Finding the strain along [001] under uniaxial stress that gives SnPbTeSe (P4/mmm) a chosen density

The strain along [001] under uniaxial stress is adjusted until the density of SnPbTeSe (P4/mmm) lies within 0.02 g/cm³ of 7.20 g/cm³. Each run uses PET-OMAD-S as implemented in UPET. Each calculation must use one of the settings -3, -1.5, 0, +1.5 and +3 %. Settings outside this list are not available.

A first calculation is made at 0 %. It yields 7.38 g/cm³. The last result was too high. The correction follows from the fact that stretching a crystal usually lowers its density. The next run was made at +3 %. This gave 7.19 g/cm³. With this result, the target of 7.20 g/cm³ is met within the tolerance. The search is complete. An interpolation between the runs places the exact value of 7.20 g/cm³ at about +2.84 %.